Here the aim is to adjust the biaxial strain in the (001) plane until the mean nearest-neighbour distance of NaIO4 (I4_1/a) comes within 0.0006 Å of 1.9568 Å. Each run is a calculation with PET-OMAD-S in UPET. The available settings are limited to -1, -0.5, 0, +0.5 and +1 %, and the answer must be sought among these.

To begin with, we try 0 %, and the result is 1.9499 Å. Our result is too low, and we use what is known to decide the next step. As stretching a crystal usually moves its atoms apart, the appropriate setting is +1 %. With it we obtain 1.9565 Å. With this result the target is met within the tolerance. In total the search required two runs.